Which of 9 crystals of two elements has a degree of spin polarisation near the Fermi level of 80.7 %, within 3.0 %? The degree of spin polarisation near the Fermi level is calculated with PBE in FLEUR MaX-R8.1 for one candidate at a time.

The candidates and their known mean atomic masses are as follows.

```
candidate,mean atomic mass (u)
GdB6 (Pm-3m),31.7
VN (zinc blende),32.5
Ni2Ru (antifluorite),72.8
Co2Ru (antifluorite),73.0
NiPd (R-3m),82.6
FeO (rock salt),35.9
MoO2 (P4_2/mnm),42.6
MnW (R-3m),119.4
RhRu (CsCl type),102.0
```

The choice of candidates rests on earlier results for crystals of two elements: in these, a higher mean atomic mass usually comes with a lower degree of spin polarisation near the Fermi level.

For RhRu, the first candidate, the calculated degree of spin polarisation near the Fermi level is 18.3 %. Too low a result calls for a lower mean atomic mass. The choice falls on FeO, whose mean atomic mass is 35.9 u, and it gives 99.8 %. A straight line through the last two results puts the target at a mean atomic mass of about 51.4 u. Among the crystals left, MoO2 comes nearest, with 42.6 u, and it gives 77.8 %. With this result the search is complete after three runs, and this crystal is the one sought.